Using GPAW with r2SCAN, I determine which of 12 crystals that contain selenium has a minimum direct gap of 1.43 eV, to within 0.06 eV, by calculating one candidate after another. The crystal structures were relaxed beforehand with PBEsol. Known beforehand is the mean atomic mass of each candidate, as listed here:

```
candidate           mean atomic mass (u)
Bi2SeO2 (I4/mmm)                   105.8
ZnCd3Te2Se2 (Pm)                   102.0
Zn2HgTe2Se (P3m1)                  110.9
Au2GePbSe4 (I-4)                   123.7
LiIn2AgSe4 (I-4)                    82.5
Zn2CdSeS2 (I-4m2)                   64.4
Rb2ScInSe4 (I-42m)                  80.8
Na2HgSiTeSe3 (Cm)                   79.9
Pb4TeSeS2 (P3m1)                   137.4
Cd2SeS (R-3m)                       84.0
AlCuSe2 (I-42d)                     62.1
MgCd3Se2S2 (Cm)                     72.9
```

I guide the choice by a trend seen in earlier results for crystals that contain selenium: those with a higher mean atomic mass mostly have a smaller minimum direct gap. For the first candidate, AlCuSe2, the result is 1.51 eV. With the result above the target, I go to a higher mean atomic mass and calculate Zn2CdSeS2 (64.4 u). It gives 1.87 eV. The result for Zn2CdSeS2 moved away from the target, against the rule of thumb. The mean atomic mass is clearly not all that counts. I continue the search. Since the result exceeds the target, I choose Na2HgSiTeSe3, with a higher mean atomic mass of 79.9 u. It yields 1.41 eV. That matches the target of 1.43 eV within the tolerance, and I stop after three runs.